Which pressure brings the lattice parameter c of InCuBr4 (C2/m) to 6.615 Å, within 0.006 Å? Calculations with PBE+D3(BJ), carried out in VASP, settle this. Runs are possible at 0, 0.5, 1, 1.5 and 2 GPa and at no other setting.

Starting at 0 GPa, we obtain 6.663 Å. The value so far is too high. It is known that pressure usually shortens the lattice parameters. The next setting is therefore 1 GPa, on the side this points to. It gives 6.599 Å. The target lies between the results at 0 GPa and 1 GPa. The next run is therefore at 0.5 GPa, between the two, and gives 6.629 Å. The results for 0.5 GPa and 1 GPa enclose the target of 6.615 Å. These two settings are adjacent among those available. Neither is close enough to the target. The better of the pair is 0.5 GPa, at 6.629 Å. A straight line through both results crosses the target at roughly 0.73 GPa.

The following table gathers the runs just described. Their order is the order of execution.

| pressure (GPa) | c (Å) |
|---|---|
| 0 | 6.663 |
| 1 | 6.599 |
| 0.5 | 6.629 |